**A crystal with a chosen electron affinity among films with (001) faces**

Using HSE06@PBE in GPAW, the electron affinity was calculated for one candidate at a time, to find which of 12 films with (001) faces reaches 6.78 eV, within 0.20 eV. The geometries used here come from an earlier relaxation with PBE, not with the method that produced the tabulated values.

The band gap of each candidate is known from earlier calculations and listed below.

| candidate | crystal structure | film | band gap (eV) |
|---|---|---|---|
| Na3HF2(001) | C2/m | 12.7 Å | 4.73 |
| GeSnO4(001) | I4_1/a | 8.2 Å | 2.60 |
| KNaTe(001) | Pnma | 18.7 Å | 2.51 |
| Si3GeO8(001) | Immm | 9.2 Å | 3.96 |
| PbSe(001) | rock salt | 12.4 Å | 1.40 |
| SnO2(001) | Pbcn | 7.9 Å | 1.93 |
| CaO(001) | rock salt | 9.7 Å | 4.27 |
| Y2HfO5(001) | Cmcm | 5.4 Å | 3.99 |
| BaI2(001) | Pnma | 5.4 Å | 5.20 |
| NaF(001) | rock salt | 9.4 Å | 7.66 |
| PbSeO3(001) | P2_1/m | 6.4 Å | 4.96 |
| ZnSnO3(001) | C2/m | 6.0 Å | 3.29 |

Earlier results for films with (001) faces show that those with a larger band gap mostly have a smaller electron affinity. This guides the choice of the next candidate. A first calculation for ZnSnO3(001) yields an electron affinity of 5.62 eV. The result lies below the target. We therefore moved to a smaller band gap and tried GeSnO4(001) (2.60 eV), which gives 6.64 eV. So this is the crystal we were after, and no further candidates need checking.